**Search over the pressure for a target lattice parameter a in SrTiO3 (cubic perovskite)**

At which pressure does SrTiO3 (cubic perovskite) attain a lattice parameter a of 3.867 Å (tolerance 0.002 Å)? This is addressed with PBEsol calculations performed in Quantum ESPRESSO 7.5. Calculations are available only at the following settings: 0, 2, 4 and 6 GPa.

The search starts at 0 GPa, giving 3.893 Å.

The current value is too high. Since pressure usually shortens the lattice parameters, the next run uses 4 GPa and gives 3.866 Å.

Result: 4 GPa, giving 3.866 Å (target 3.867 Å). Total: two runs.